**Finding the strain along [0001] under uniaxial stress that gives CuSnF6 (R-3) a wanted uniaxial stress**

We want to find the strain along [0001] under uniaxial stress at which CuSnF6 (R-3) attains a uniaxial stress of 0.778 GPa, to within 0.100 GPa. This is done with a series of calculations using PBEsol in VASP 6.6.1. A run is possible at each of -2, -1, +1 and +2 %, and these are the only settings we can use.

Starting at +2 %, we obtain 1.038 GPa. The result up to this point is too high. It is known that more stretching needs more tensile stress, so the setting has to be shifted accordingly, and with +1 % the calculation gives 0.505 GPa. Although the target of 0.778 GPa lies between the results for +1 % and +2 %, which are neighbours among the available settings, neither result is within the tolerance, so no setting meets the requirement. The nearest is +2 %, giving 1.038 GPa. Interpolating linearly between the two suggests that the target would be reached at roughly +1.5 %.